Screening of crystals that contain lead by shear modulus

This section searches 12 crystals that contain lead for a shear modulus of 27.31 GPa, with a tolerance of 2.00 GPa. Each candidate is calculated in turn with PET-OMAD-S using UPET 0.3.1. The table below lists the volume per atom of every candidate, taken from earlier calculations.

\begin{tabular}{lr}
\hline
candidate & volume per atom (Å³) \\
\hline
BaGe2Pb (C2/m) & 27.429 \\
Si3Ge5Pb2 (Imm2) & 24.778 \\
Pb4Se3S (Imma) & 27.774 \\
Pb6Te2Se3S (Pm) & 29.554 \\
Sn4PbS5 (I4/mmm) & 24.040 \\
Si4GePbN8 (R3m) & 9.688 \\
SiPb2 (Imm2) & 33.151 \\
SiGe2Pb (P-4m2) & 25.930 \\
CaPb3Se4 (Pm-3m) & 27.801 \\
Y6AlPbC2 (P4/mmm) & 22.788 \\
SnPb3Te4 (Pm-3m) & 32.876 \\
CdPbSe2 (R-3m) & 25.184 \\
\hline
\end{tabular}

Among crystals that contain lead, a larger volume per atom mostly goes with a smaller value of shear modulus, according to earlier results. The search makes use of this.

First, BaGe2Pb is calculated, giving a shear modulus of 15.57 GPa.

The result lies below the target. The search therefore moves to SiGe2Pb, whose volume per atom is smaller at 25.930 Å³, and obtains 24.46 GPa.

From a linear estimate, the target corresponds to a volume per atom of about 25.449 Å³. The search continues with CdPbSe2, whose volume per atom of 25.184 Å³ is nearest, and obtains 23.96 GPa.

Contrary to the rule of thumb, CdPbSe2 lies further from the target than the previous candidate. Other factors besides the volume per atom evidently matter, and the search goes on. Because the result is too low, Si3Ge5Pb2 is calculated next. Its volume per atom of 24.778 Å³ is smaller, and it yields 28.68 GPa.

This crystal fulfils the condition, which concludes the search.